The aim here is to find, among 14 crystals that contain scandium, one with a minimum direct gap of 1.544 eV to within 0.100 eV. Each candidate is calculated in turn using PBEsol in VASP. The formation energy of every candidate is already known from earlier calculations. The table below collects these values.

```
candidate	structure	formation energy (eV/atom)
YSc3In2N6	C2/m	-1.24
La2ScAlO6	R3	-3.29
Sc2AlInN4	Imma	-1.22
ScZr2AgO6	I-42m	-2.81
Y2ScAlN4	C2/m	-1.64
Sc3AlN4	P-6m2	-1.73
YScGaN3	P3m1	-1.30
SrSc2HfO6	R32	-3.33
K3ScCl6	Fm-3m	-2.04
BaCaScNbO6	R3	-3.23
Sc3Si6N11	P4bm	-1.36
YScIn2N4	C2/m	-0.90
ScAlIn2O6	R-3	-2.44
Sc2GaInN4	P2/m	-0.99
```

For crystals that contain scandium, a higher formation energy has mostly gone along with a smaller minimum direct gap in earlier results. That trend guides which candidate to try.

First up is BaCaScNbO6, which gives 3.300 eV. The last result is too high, which points to a crystal with a higher formation energy. For Sc3AlN4, with −1.73 eV/atom, we get 1.593 eV. That makes it the crystal the search was after, and it ends after two runs.